At which biaxial strain in the (001) plane does the in-plane stress of ZrTa7C8 (I4/mmm) come to 15.68 GPa, within 2.00 GPa? Calculations with PBEsol in VASP answer this. You may choose from -2.4, -1.2, +1.2 and +2.4 %, and no other settings are possible.

At -2.4 %, the first run gives -22.54 GPa. So far the result is too low, and it is known that more stretching needs more tensile stress. The search therefore continues with +1.2 % and obtains 9.16 GPa.

Taking a straight line through the last two points, the target falls at about +1.9 %. Running at the nearest setting, +2.4 %, gives 17.03 GPa. With this, the result is within the tolerance and we stop after three runs.